## Finding a crystal with a given band gap among crystals that contain germanium

Take 10 crystals that contain germanium. We look for a band gap of 6.4 eV, with a tolerance of 0.1 eV. We calculate one crystal after another with B3LYP in VASP 6.6.1. All structures had already been relaxed with PBE. The values here were calculated on those structures.

The mean atomic mass is available for all candidates. Here are the values:

| candidate | structure | mean atomic mass (u) |
|---|---|---|
| SiGeO4 | C222_1 | 27 |
| Ca9GeSn2O3 | P-3m1 | 48 |
| TiGeO4 | Cmmm | 31 |
| GeO2 | Pbcn | 35 |
| GeSnBi2Sb2Te8 | P2 | 134 |
| HfTiGe2O8 | Immm | 42 |
| Mg2GeSnO6 | R3 | 34 |
| SiGe | P6_3mc | 50 |
| ZnGeN2 | P3m1 | 42 |
| Ge2TeSe | R-3m | 88 |

Among crystals that contain germanium, earlier results link the two properties. A higher mean atomic mass mostly comes with a smaller band gap. That guides the next choice. The search begins with Mg2GeSnO6. Its band gap is 4.2 eV. The result is too low, so the next mean atomic mass should be lower. SiGeO4 has 27 u. It gives 6.4 eV. That is close enough to the target. This crystal is the one, and it took two runs to find.